We look for the pressure that gives MgSnO2 (P4mm) a band gap of 1.138 eV, within 0.040 eV. Each run is an LDA calculation in Quantum ESPRESSO 7.5. Pick the setting from this list: 0, 2, 4 and 6 GPa. Other values cannot be run.

Run 1 is at 0 GPa. We get 1.427 eV.
The result of the first run, at an end setting, is too high. This leaves settings on one side only. So 4 GPa is the next choice. It gives 0.875 eV.
We draw a straight line through the last two results. It meets the target at about 2.1 GPa. We run at 2 GPa, the closest setting we have, and get 1.125 eV.
That meets the target of 1.138 eV. No more runs are needed.

Here are all the runs, listed in the order in which they were done.

| pressure (GPa) | band gap (eV) |
|---|---|
| 0 | 1.427 |
| 4 | 0.875 |
| 2 | 1.125 |